**Search among crystals that contain aluminium by Young's modulus**

Calculations with r2SCAN in the unnamed plane-wave code are made, candidate by candidate, to find which of 13 crystals that contain aluminium reaches a Young's modulus of 333.0 GPa within 7.0 GPa. The table below lists the volume per atom of each candidate, taken from earlier calculations.

\begin{tabular}{lr}
\hline
candidate & volume per atom (Å³) \\
\hline
Lu3AlO6 (R-3) & 12.353 \\
ZnAlSbSe (R3m) & 26.236 \\
Al2B4Sb2As3P (Cm) & 17.898 \\
Ti2AlGa (Pmmm) & 15.732 \\
AlGaInP3 (Cm) & 22.031 \\
Al3CuPt (P3m1) & 15.403 \\
AlNi2Mo (Heusler) & 12.585 \\
TaAl2Rh (P4/mmm) & 15.115 \\
AlGaIn2As2P2 (Fmm2) & 24.178 \\
Al2NiPt5 (I4/mmm) & 14.212 \\
Al4Ni3Ag (P4/mmm) & 12.770 \\
Ta3Al2W3 (R32) & 16.296 \\
AlGaO3 (R3c) & 9.039 \\
\hline
\end{tabular}

For crystals that contain aluminium, earlier results indicate that the Young's modulus is mostly lower where the volume per atom is larger. Candidates are chosen accordingly. The Young's modulus of Ti2AlGa, taken first, comes out as 200.2 GPa. A smaller volume per atom is sought because the last value is too low. The candidate AlGaO3 (9.039 Å³) is taken and gives 336.6 GPa. This result is close enough to 333.0 GPa, and the crystal is taken as the one sought. In total, two runs were made.